### Which of the crystals that contain calcium has the desired elastic constant C12?

Which of 11 crystals that contain calcium has an elastic constant C12 of 34.67 GPa, within 3.00 GPa? The elastic constant C12 is calculated with r2SCAN in VASP 6.6.1, one candidate at a time. Previous calculations have established the formation energy of all the candidates, which are summarised in the table below.

```
candidate,structure,formation energy (eV/atom)
CaCN2,R-3m,-1.08
CaO,rock salt,-3.25
CaAs2C,R-3m,0.10
CaSnO3,cubic perovskite,-2.39
SrCa3,Cu3Au type,0.01
CaSnO3,R-3,-2.52
CaPb3,Cu3Au type,-0.41
CaMg2N2,P-3m1,-1.03
CaHgO2,R-3m,-1.92
Ca2InAgSe4,I-42m,-1.25
Ca4Bi2O,I4/mmm,-1.74
```

Earlier results for crystals that contain calcium show that those with a higher formation energy mostly have a lower elastic constant C12, and this guides the choice among the candidates.

The first candidate is CaO, whose elastic constant C12 comes out as 58.39 GPa. The last result lies above the target, which points to a crystal with a higher formation energy. CaSnO3 (cubic perovskite), at -2.39 eV/atom, produces 88.11 GPa. Here the rule of thumb fails: CaSnO3 (cubic perovskite) moves the result away from the target, showing that the formation energy does not tell the whole story. The search carries on. Since the value is too high, the next candidate should have a higher formation energy. CaPb3, with -0.41 eV/atom, gives 33.59 GPa. With this value close to 34.67 GPa, the search has found its crystal after three runs.